At which pressure does the lattice parameter c of NbWSi3Ge (Cm) reach 6.492 Å, within 0.009 Å? This was determined with PBEsol calculations in CP2K 2026.2. Only the settings 0, 2, 4 and 8 GPa were accessible in the calculations.

A value of 6.558 Å is obtained in the first run, at 0 GPa. The value obtained so far is too high. Since pressure usually shortens the lattice parameters, the next run uses 4 GPa, which gives 6.511 Å.

Still short of the target, the search continues further on at 8 GPa, where the result is 6.468 Å. Between the adjacent settings 4 GPa and 8 GPa the results enclose 6.492 Å without either lying within the tolerance. A linear estimate between them gives about 5.8 GPa. The closest of the computed results is 6.511 Å, obtained for 4 GPa.